The task: find the strain along [110] under uniaxial stress at which SnO2 (rutile) has a minimum optical phonon frequency of 106.1 cm⁻¹, within 0.6 cm⁻¹. We calculate with AM05 in VASP 6.6.1. We treat the settings as a discrete list: -0.8, 0, +0.8 and +1.6 %. A run at any value outside this list is not possible.

Our first setting is 0 %. It gives 109.6 cm⁻¹. That is too high, and one run does not show which way to go, so we try +1.6 %. It gives 117.6 cm⁻¹.

A linear estimate from the last two runs points to about -0.70 %. We run at -0.8 %, the closest setting we have, and get 105.9 cm⁻¹. With this value inside the tolerance, the search is complete after three runs.

The following table gathers each of these runs in the sequence we performed them.

```
strain (%)  min. optical phonon at Γ (cm⁻¹)
0                                     109.6
1.6                                   117.6
-0.8                                  105.9
```